# Finding a target band gap among crystals of space group R3m

The search covers 12 crystals of space group R3m. Target: a band gap of 1.360 eV, within 0.100 eV. Each run is one PBE calculation in SIESTA 5.4.2 for one candidate. These calculations start from structures relaxed with r2SCAN. The mean atomic mass is already known for each candidate. The table lists it.

```
candidate  mean atomic mass (u)
AlInP2                       51
Sc2O3                        28
ScNbCS                       45
CsGeCl3                      62
ZrVC2                        42
ZnCdSeS                      72
ScZn3InO6                    41
Zn5Te4Se                     92
KNO3                         20
Ga2SbAs                      84
In2SbN                       91
ZrGeC2                       47
```

In crystals of space group R3m, mean atomic mass and band gap mostly move in opposite directions: a higher mean atomic mass goes with a smaller band gap. Earlier results show this, and we use it here.

We start with KNO3. The result is 2.927 eV.

Too high. We move to a higher mean atomic mass and pick AlInP2, whose mean atomic mass is 51 u. This gives 1.290 eV.

So the search ends with this crystal, close enough to 1.360 eV.